I looked for a crystal with a work function of 4.249 eV, within 0.050 eV, among 16 films that contain antimony, working through them one at a time with PBEsol in the unnamed code. For each candidate, the mean nearest-neighbour distance is known from earlier calculations. Here they are:

```
candidate          crystal structure                     film  mean nearest-neighbour distance (Å)
LaAgSb2(100)                  P4/nmm                    6.6 Å                                 2.94
Cu3SbTe4(100)                  I-42m                   15.1 Å                                 2.54
La2SbTe3(100)                 P4/nmm                   11.1 Å                                 3.14
InBiSbAs(11-20)                  R3m                    4.1 Å                                 2.75
CaSb2(100)                      Cmcm                    6.8 Å                                 3.06
RhSb2(001)                    P2_1/c                   12.0 Å                                 2.57
Ga5Bi3Sb2(110)                     –  11 Å, Sb at the surface                                 2.69
LaScSb(100)                   I4/mmm                    6.7 Å                                 3.07
ScNiSb(110)             half-Heusler                   10.7 Å                                 2.54
V2SbTeS(010)                  P2_1/m                    9.9 Å                                 2.42
SnSb2Te2S2(10-11)               R-3m                    3.5 Å                                 2.66
RbNaSbCl6(111)                     –  12 Å, Na at the surface                                 2.65
Pt2Bi3Sb(0001)                   R-3                   11.9 Å                                 2.73
InNiPdSb(100)                 Pmn2_1                    7.3 Å                                 2.54
Ga2Pd4PbSb(100)                    –   7 Å, Pb at the surface                                 2.53
SnSb(100)                      I-4m2                    5.9 Å                                 3.06
```

For films that contain antimony, earlier results show the mean nearest-neighbour distance and work function mostly move in opposite directions: where the mean nearest-neighbour distance is larger, the work function is mostly smaller. That guided the choice.

The first candidate was RhSb2(001), with a work function of 4.550 eV.

Since the result was above the target, I moved to Ga5Bi3Sb2(110), with a larger mean nearest-neighbour distance of 2.69 Å, and got 4.344 eV.

From a straight line through the last two results I estimated a mean nearest-neighbour distance of about 2.75 Å, and InBiSbAs(11-20), at 2.75 Å, was the closest one still untried. Its result was 4.225 eV.

That matches 4.249 eV, so this crystal is the one the search was after.